### Adjusting biaxial strain in the (0001) plane to reach a set band gap for Ga3AlN4 (R-3m)

At which biaxial strain in the (0001) plane does the band gap of Ga3AlN4 (R-3m) come to 0.856 eV, within 0.010 eV? This is determined by calculations with PBE+D4 in CP2K. The crystal structures were relaxed with PBE beforehand. No settings other than -0.75, 0, +0.75 and +1.5 % can be run.

Starting at −0.75 %, the result is 1.107 eV. Setting +0.75 % was chosen next. The first run, at the end of the available range, had given a value above the target, which leaves only settings on one side. The run with +0.75 % gives 0.963 eV. A straight line through the two latest points meets the target near +1.86 %, so +1.5 % is chosen. Result: 0.851 eV. This agrees with the target within tolerance, which ends the search.